Sought: a crystal among 12 crystals that contain yttrium with a mean nearest-neighbour distance of 2.0738 Å, to within 0.0200 Å. Calculations use PET-MAD-S 1.6+D3(BJ) in UPET 0.3.1, one candidate after another. The mean atomic mass of each candidate is already known:

```json
[
  {"candidate": "Y2ScInN4 (I-4m2)", "mean atomic mass (u)": 49},
  {"candidate": "YSc2N3 (Immm)", "mean atomic mass (u)": 37},
  {"candidate": "YAl4N5 (R-3m)", "mean atomic mass (u)": 27},
  {"candidate": "Y3Sc5N8 (Cmm2)", "mean atomic mass (u)": 38},
  {"candidate": "YScAlN3 (P3m1)", "mean atomic mass (u)": 34},
  {"candidate": "YSc2AlN4 (R3m)", "mean atomic mass (u)": 33},
  {"candidate": "YTaBr2Cl6 (P1)", "mean atomic mass (u)": 64},
  {"candidate": "Y6ScAlN8 (C2/m)", "mean atomic mass (u)": 45},
  {"candidate": "YScInN3 (I4mm)", "mean atomic mass (u)": 48},
  {"candidate": "Y6AlInN8 (C2/m)", "mean atomic mass (u)": 49},
  {"candidate": "Y2Si2O7 (C2/m)", "mean atomic mass (u)": 31},
  {"candidate": "YAlGa2N4 (Pm)", "mean atomic mass (u)": 39}
]
```

Earlier results for crystals that contain yttrium link mean atomic mass and mean nearest-neighbour distance: where the mean atomic mass is higher, the mean nearest-neighbour distance is mostly larger. This rule guides the search.

Calculated first, Y6AlInN8 gives a mean nearest-neighbour distance of 2.3231 Å. That lies above the target. Choosing a lower mean atomic mass leads to YScAlN3, at 34 u, which gives 2.2074 Å. Since the value is too high, YAl4N5 follows, with its lower mean atomic mass of 27 u. The result is 2.0844 Å. This crystal is the one that was looked for, so the search ends here.